Using UPET with PET-OMAD-S, we calculate the maximum zone-centre phonon frequency without LO shift of 11 crystals of space group P4/nmm one at a time, until one reaches 153.80 cm⁻¹ within 20.00 cm⁻¹. For reference, we list the volume per atom of each candidate. These values come from earlier calculations.

```
candidate,volume per atom (Å³)
LiBeAs,14.1
TiAgSi2,14.8
CaZn2Ga2,18.4
CaMgSi,22.7
HfTaC2,11.5
TaSiGe,15.8
NaAuTe,24.4
TaSiAs,15.8
TiMo2N,12.5
KPbSb,38.3
YCuAs2,18.1
```

For crystals of space group P4/nmm, earlier results suggest a simple trend: the volume per atom and the maximum zone-centre phonon frequency without LO shift tend to move in opposite directions, so a larger volume per atom mostly means a lower maximum zone-centre phonon frequency without LO shift. We let this trend guide the search. The calculation for TiMo2N comes first and gives 649.39 cm⁻¹. Since the value is too high, the next candidate should have a larger volume per atom. We take KPbSb, with 38.3 Å³, which gives 107.24 cm⁻¹. We are below the target, and a crystal with a smaller volume per atom comes next: NaAuTe, at 24.4 Å³. Its result is 155.38 cm⁻¹. This is close enough to the target, so we have found the crystal in question.